Among 15 crystals that contain strontium, I looked for one with an effective hole mass of 1.643 mₑ, within 0.050 mₑ, calculating the effective hole mass with r2SCAN in VASP 6.6.1 for one candidate at a time. From earlier calculations, the minimum direct gap of every candidate is already known. The values are as follows.

| candidate | structure | minimum direct gap (eV) |
|---|---|---|
| Sr3Si2Sb4 | C2/c | 0.777 |
| BaSrCl2F2 | Imma | 6.197 |
| SrTe | rock salt | 2.893 |
| SrCa2P2 | P-3m1 | 2.276 |
| SrHfAl2O6 | I-42m | 3.714 |
| SrPbO3 | P6_3mc | 1.821 |
| Na3SrYSe4 | P-43m | 3.142 |
| SrTiAl2O6 | P4/mmm | 1.018 |
| SrSiAs2 | I-42d | 1.378 |
| Sr2SnO4 | I4/mmm | 3.910 |
| Sr2ZnAs2 | I4/mmm | 1.030 |
| SrHfO3 | P6_3/mmc | 4.277 |
| Sr2TaBiO6 | R-3 | 2.786 |
| SrMoS4 | I4_1/a | 1.089 |
| SrAl2C2 | P-3m1 | 1.692 |

Earlier results for crystals that contain strontium show that those with a larger minimum direct gap mostly have a larger effective hole mass. I used this to guide the choice of candidates.

1. The first candidate was Sr3Si2Sb4, for which the effective hole mass came out as 0.323 mₑ.
2. This value is too low. A larger minimum direct gap was called for, so I chose SrHfO3, at 4.277 eV, which gave 1.610 mₑ.

This crystal is therefore the one sought, found after two runs.